For HfTiO4 (Pc), the strain along [001] under uniaxial stress is sought at which the density comes to 7.268 g/cm³ (within 0.006 g/cm³). Calculations with PET-OMat-S in UPET 0.3.1 were used for this. Runs can only be performed at the following settings: -1.5, -0.75, 0, +0.75 and +1.5 %.

The first run, at -1.5 %, gives 7.382 g/cm³. The value so far is too high. Since stretching a crystal usually lowers its density, the next run uses -0.75 %, which gives 7.356 g/cm³.

A straight line through the last two runs reaches the target at about +1.79 %. The nearest available setting is +1.5 %, which gives 7.268 g/cm³. This falls within the tolerance, so the search is complete after three runs.